I wanted one of 12 crystals of space group I4/mmm with a Debye temperature of 328.10 K, within 20.00 K. The candidates were calculated one by one with PBEsol in the unnamed plane-wave code.

For each candidate, the mean nearest-neighbour distance is already available from earlier calculations:

| candidate | mean nearest-neighbour distance (Å) |
|---|---|
| Ba8Sb4H2O | 2.901 |
| YSc2InAs4 | 2.791 |
| C | 1.516 |
| InNi2Cu | 2.584 |
| TaAl3 | 2.707 |
| Mg4Bi2O | 2.415 |
| VCo2Si2 | 2.296 |
| YSc2InN4 | 2.301 |
| TiCo2Si2 | 2.316 |
| YSc2InP4 | 2.700 |
| Cu2Ir | 2.555 |
| HfH2 | 2.030 |

Earlier results for crystals of space group I4/mmm show that a larger mean nearest-neighbour distance mostly goes with a lower Debye temperature, so that's a useful guide for picking the next candidate. The first candidate is Ba8Sb4H2O, and its Debye temperature comes out at 206.18 K. That's below the target. Next is YSc2InAs4, whose mean nearest-neighbour distance is smaller at 2.791 Å, and it gives 322.27 K. This one meets the target of 328.10 K, so the search ends here after two runs.